**Choosing the strain along [100] under uniaxial stress that gives Sn2SeS3 (Imm2) a target minimum direct gap**

At which strain along [100] under uniaxial stress does Sn2SeS3 (Imm2) reach a minimum direct gap of 0.47 eV, within 0.02 eV? This is answered with LDA calculations in VASP. The geometries used here come from an earlier relaxation with r2SCAN. Only the settings -2.4, -1.2, 0, +1.2 and +2.4 % are available for calculation.

The search starts at 0 %, which gives 0.62 eV. This value is too high. One run does not show which way to move, so a second run is made at −2.4 %. It gives 0.40 eV. A straight line through the last two runs reaches the target at about −1.6 %. The nearest available setting is −1.2 %, which gives 0.52 eV. The search stops at the neighbouring settings −2.4 % and −1.2 %. The target of 0.47 eV lies between the two results. Neither of them is within the tolerance. We report −1.2 % as the closest, with 0.52 eV. A straight-line estimate between the two gives about −1.7 %.